Finding the shear strain between [1-100] and [11-20] at which CoPtO2 (R-3m) has a given mean nearest-neighbour distance

We want the mean nearest-neighbour distance of CoPtO2 (R-3m) to be 1.9087 Å, within 0.0005 Å. The question is which shear strain between [1-100] and [11-20] gives this. Calculations with PBEsol in the unnamed plane-wave code answer it. The allowed settings are 0, +1.5, +3 and +4.5 %. We cannot run a calculation at any other setting.

We start at +4.5 %. The result is 1.9028 Å. Step 2. The value from the first run is too low. That run used an end setting, so all remaining settings lie on one side of it. We take +1.5 % next. The result is 1.9088 Å. This meets the target of 1.9087 Å within the tolerance. The search took two runs. If we interpolate between the runs, the value 1.9087 Å lies at about +1.55 %.